Using VASP 6.6.1 with r2SCAN, the minimum direct gap is calculated for one of 13 crystals of four elements after another, until one comes within 0.100 eV of 2.122 eV. All calculations start from structures that had already been relaxed with PBE.

The table below gives the known mean atomic mass for each candidate.

```
candidate   structure  mean atomic mass (u)
Rb3K3Ag2O2       P4mm                    62
Li2HfWO6           R3                    47
Mg4SiSnO8        C2/m                    27
Ca2TaBiO6        I4/m                    57
Mg4SiGeO8        C2/m                    23
TaAg2SbO6         R-3                    61
SiGeSn2O8        Pmmm                    39
Rb2Al2SO3        R-3m                    38
ScTaPb2O6        Pmm2                    74
Sr2TiSnO6        I4/m                    44
Li2ZnCdP2       P-4m2                    42
CsLiNb2O6          R3                    42
LuYAl2O6        P-3m1                    41
```

Among crystals of four elements, a higher mean atomic mass has mostly gone with a smaller minimum direct gap in earlier results. That is a useful guide for picking the next candidate.

The first candidate is Sr2TiSnO6, and its minimum direct gap comes out as 3.289 eV. That is above the target. Next comes Ca2TaBiO6, with a higher mean atomic mass of 57 u, and it gives 2.872 eV. To bring the value down, a crystal with a higher mean atomic mass is needed. Rb3K3Ag2O2, with a mean atomic mass of 62 u, gives 0.330 eV. The last two results, joined by a straight line, suggest a mean atomic mass of about 58 u. Next is therefore TaAg2SbO6, at 61 u, the nearest remaining candidate, giving 2.146 eV. This is the crystal that was being looked for, so the search ends here.